**Looking through crystals of space group P1 for a set band gap**

Among 13 crystals of space group P1, we look for a band gap of 0.99 eV, within 0.10 eV. Calculations with r2SCAN in GPAW handle one candidate at a time.

For every candidate, the mean atomic mass is already known:

```
candidate       mean atomic mass (u)
HfSnTeSe2S                     102.5
ZnCd3Si2Ge2O12                  39.8
MgZn3Cl8                        42.0
MgZn3Cd4O8                      49.9
La9Pd4Pt2                      137.7
Cd12TeSeS10                     78.2
ZrGe2S2O4                       40.5
Si5C7                           18.7
Ge2SnS5O                        48.9
Al4In2WO12                      37.5
CdHg5S6                        109.0
ZnCd5W2N8                       69.2
Cu2HgGeS4                       66.1
```

Past calculations on crystals of space group P1 point to a trend. A higher mean atomic mass mostly comes with a smaller band gap. This guides the choice of candidates.

1. Starting with Si5C7, we get 1.11 eV.
2. This is above the target. A candidate with a higher mean atomic mass should help, and ZnCd3Si2Ge2O12 has one, at 39.8 u. Its result is 2.77 eV.
3. The result for ZnCd3Si2Ge2O12 moved away from the target, against the rule of thumb. So the mean atomic mass is not all that counts. The search goes on. As the value is above the target, Cd12TeSeS10 is tried next, having a higher mean atomic mass (78.2 u). It yields 1.20 eV.
4. That is too high, so the next candidate should have a higher mean atomic mass. The choice is HfSnTeSe2S, whose mean atomic mass is 102.5 u. It gives 0.93 eV.

The result for HfSnTeSe2S is 0.93 eV, which meets the target of 0.99 eV. The search needed four runs.